### Biaxial strain in the (001) plane required for a specified minimum direct gap in Zn3CdO4 (Cm)

Target: a minimum direct gap of 0.203 eV for Zn3CdO4 (Cm), tolerance 0.005 eV. Variable: biaxial strain in the (001) plane. Calculations: PBEsol+D3(BJ) in GPAW 26.7.0. Before these calculations, all structures had been relaxed with PBE. Calculations can be carried out for 0, +0.75, +1.5 and +2.25 % only, and at no other setting.

The search starts at 0 %, which gives 0.263 eV. The first run used an end setting of the range and the result was too high. Only settings on one side remain. The next run uses +1.5 %, which gives 0.201 eV. The result meets the target of 0.203 eV within tolerance. The search ends after two runs.